Search over strain along [100] under uniaxial stress for a target band gap in Si3GeO8 (P-4)

Goal: a band gap of 7.059 eV (within 0.004 eV) for Si3GeO8 (P-4), reached by changing the strain along [100] under uniaxial stress. Calculations were done with HSE06@PBE in GPAW. The crystal structures had been relaxed with PBEsol before these calculations. Calculations could be set up at 0, +1, +2 and +3 % and at no other settings.

Starting at 0 %, we obtained 7.108 eV. After the first run at the end of the range gave too high a value, the only settings left were on one side of it. We ran +1 % next. The result was 7.084 eV. Drawing a straight line through the last two results put the target near +2.0 %. The closest setting we could use was +2 %. It gave 7.057 eV. This was close enough to 7.059 eV, which ended the search after three runs.

The table below lists every run in the order it was carried out.

| strain (%) | band gap (eV) |
|---|---|
| 0 | 7.108 |
| 1 | 7.084 |
| 2 | 7.057 |